This section determines which pressure brings the band gap of Ba2TaSbO6 (Fm-3m) to 1.40 eV within 0.02 eV, using PBEsol in ABINIT. All calculations start from structures relaxed beforehand with LDA. Calculations are available only at 0, 2.5, 5 and 10 GPa.

A first calculation at 0 GPa yields 1.60 eV. A value that is too high at the extreme setting of the range leaves only one direction open. The search continued with 2.5 GPa and obtained 1.50 eV. From a linear estimate through the last two points, the target lies at about 5.0 GPa. The next run therefore uses 5 GPa and gives 1.41 eV. The value falls within the tolerance, which ends the search after three runs.